## ZnTe (zinc blende): biaxial strain in the (110) plane required for a given minimum direct gap

We seek the biaxial strain in the (110) plane that brings the minimum direct gap of ZnTe (zinc blende) to 1.17 eV, within 0.01 eV, using PBEsol calculations in the unnamed plane-wave code. Restriction: the setting is limited to 0, +0.5, +1 and +1.5 %.

First result, at +1.5 %, is 1.04 eV.

The starting setting was at one end of the range, and it fell short. Hence only settings on the opposite side are left, and +1 % is tried next, giving 1.11 eV.

A straight line through the last two runs reaches the target at about +0.57 %. The nearest available setting is +0.5 %, which gives 1.17 eV.

1.17 eV at +0.5 % is within the tolerance. Search finished after three runs.